# Finding the pressure that gives Sc2ZnSiO6 (I4/m) the wanted lattice parameter a

We look for the pressure that gives Sc2ZnSiO6 (I4/m) a lattice parameter a of 5.104 Å, within 0.005 Å. Each run is a PET-MAD-S 1.6 calculation in UPET 0.3.1. Pick the setting from this list: 0, 2, 4 and 8 GPa. Other values cannot be run.

We start at 4 GPa. The result is 5.145 Å. So far the result is too high. We use a known fact here: pressure usually shortens the lattice parameters. This points to 8 GPa, which gives 5.102 Å. This is close enough to 5.104 Å. We stop after two runs. Between the runs, interpolation gives exactly 5.104 Å at about 7.81 GPa.